The objective is to find, among 15 crystals that contain bromine, a crystal whose volume per atom is 13.13 Å³ within 0.60 Å³. Each candidate is calculated separately with optB88-vdW in SIESTA.

The mean atomic mass of each candidate is already known and is listed below.

| candidate | structure | mean atomic mass (u) |
|---|---|---|
| Sr2BrN | R-3m | 67 |
| Cs2InAgBr6 | Fm-3m | 97 |
| YTaBr7F | P1 | 85 |
| Ga2BiBr | P-6m2 | 107 |
| LiBr | wurtzite | 43 |
| Ti2IBr2Cl3 | Pm | 61 |
| Cs2InAuBr6 | P4/mmm | 106 |
| Ni2SBr2O | Pmm2 | 54 |
| Ti2Br3Cl3 | Pm | 55 |
| SrSnBr4 | P4/nmm | 88 |
| Cs2AgAuBr2Cl4 | Fmmm | 87 |
| CsGeI2Br | Pmm2 | 108 |
| YTaIBr7 | P1 | 96 |
| ScV2BrN2 | P-6m2 | 42 |
| NaInBr4 | P3m1 | 76 |

Among crystals that contain bromine, a higher mean atomic mass has in earlier results mostly gone with a larger volume per atom. The choice of candidates is guided accordingly.

The search begins with Ti2Br3Cl3. Its volume per atom is calculated as 25.85 Å³.

The result lies above the target, so ScV2BrN2 is taken next because of its lower mean atomic mass of 42 u. It gives 13.22 Å³.

The crystal sought has thus been found after two runs.